I search for the biaxial strain in the (110) plane that gives FeAuPd6 (P4/mmm) a volume per atom of 14.778 Å³, within 0.010 Å³. The runs use EAM in LAMMPS 22 Jul 2025. Keep in mind that the setup allows 0, +0.5, +1 and +1.5 % and nothing else.

I start at 0 % and get 14.636 Å³.

At this point the result is too low, and stretching a crystal usually gives it more volume. That points to +0.5 %, and the run there gives 14.703 Å³.

A straight line through the last two runs reaches the target at about +1.06 %. The nearest setting available is +1 %, and it gives 14.775 Å³.

That is within the tolerance, and the search stops here.